Screening crystals of four elements for a crystal with a given mean nearest-neighbour distance

Using r2SCAN in the unnamed code, we calculate the mean nearest-neighbour distance of 10 crystals of four elements one by one until a value of 2.651 Å, within 0.030 Å, turns up.

Here are the candidates with their known mean atomic masses:

| candidate | mean atomic mass (u) |
|---|---|
| Mg2SiGeSe6 (R3) | 62 |
| Al4CoNi2Cu (Pmmm) | 43 |
| GaIn2BN4 (Pm) | 46 |
| AlGaW2S8 (Cm) | 60 |
| Al2Cu2SeS3 (C2) | 45 |
| BaCaZr2O6 (Cmmm) | 46 |
| LiSiBO4 (I-4) | 16 |
| ScCu2N2Cl (P-6m2) | 39 |
| GaIn4Sb3As2 (Cm) | 104 |
| ZnCd3SeS3 (R3m) | 72 |

Earlier results for crystals of four elements point to a trend. A higher mean atomic mass mostly comes with a larger mean nearest-neighbour distance, so we pick candidates accordingly.

Candidate one: Al2Cu2SeS3. Result: 2.290 Å.

That's too low, so next is a crystal with a higher mean atomic mass: ZnCd3SeS3, at 72 u. It gives 2.441 Å.

Because the result is too low, GaIn4Sb3As2 is calculated next. Its mean atomic mass of 104 u is higher, and it yields 2.661 Å.

The value is within the tolerance, so the search ends with this crystal after three runs.